Target for this search: a lattice parameter a of 3.596 Å for ReMo3Te8 (Pmm2), within 0.004 Å, set by choosing the share of Te replaced by Sb. The runs are done with rVV10 in the unnamed code. The available settings are 0, 3.12, 6.25 and 12.5 %, and runs at settings in between are not possible.

Starting at 6.25 %, the calculation gives 3.618 Å. That is too high, and one run does not show which way to go, so a second run follows at 3.12 %. It gives 3.595 Å. The search is complete after two runs, since the value meets the tolerance.